Let's find the shear strain between [001] and [010] at which the mean nearest-neighbour distance of ScAl2InN4 (P2/m) hits 2.1071 Å, within 0.0006 Å. We use UPET 0.3.1 with PET-OMAD-S for each run. The settings we can run are 0, +1.2, +2.4 and +3.6 %, and those are the only ones available to us.

At +2.4 %, our first calculation comes out at 2.0992 Å. The value is below the target, and one point doesn't show us the direction. A second run at +1.2 % gives 2.1031 Å. A straight line through the two most recent points crosses the target at about 0.0 %. Running at the nearest setting, 0 %, gives 2.1068 Å. This is close enough to 2.1071 Å, and we can stop after three runs.